Find, among 13 crystals of space group I4/mmm, one with a maximum atomic spin moment of 2.3 μB within 0.2 μB. Each candidate is calculated in turn with PBE+U in VASP 6.6.1. Start from volume per atom, known for each candidate from earlier calculations.

```
candidate    volume per atom (Å³)
Li6NiOF6                      8.6
Na2SrV2O7                    12.1
La2V3Tl2O10                  14.2
Na3Mn2F7                     14.9
Rb4VCu3F12                   15.3
Li3Ni4O4F3                    9.0
MnPb2TeO6                    13.7
Rb2NaCoF6                    15.7
GdTi4Cu8                     15.0
Eu3Ir4Ge16                   20.9
GdCr4Al8                     15.6
BaSr2Cr2O7                   13.1
BaEu3I8                      44.4
```

For crystals of space group I4/mmm, earlier results show that those with a larger volume per atom mostly have a larger maximum atomic spin moment, so the choice follows volume per atom. First, Na2SrV2O7. Its maximum atomic spin moment comes out as 0.0 μB. Since the value is too low, Eu3Ir4Ge16 follows, its volume per atom being larger at 20.9 Å³. It yields 6.7 μB. The last two results, on a straight line, meet the target at a volume per atom of about 15.1 Å³. Nearest among those left: GdTi4Cu8, 15.0 Å³, giving 7.0 μB. With GdTi4Cu8, the result departs from the target despite the rule of thumb. Volume per atom is therefore not everything, and we proceed. To bring the value down, we choose a smaller volume per atom. BaSr2Cr2O7 has 13.1 Å³ and gives 2.3 μB. This is the one looked for. It agrees with 2.3 μB within the tolerance.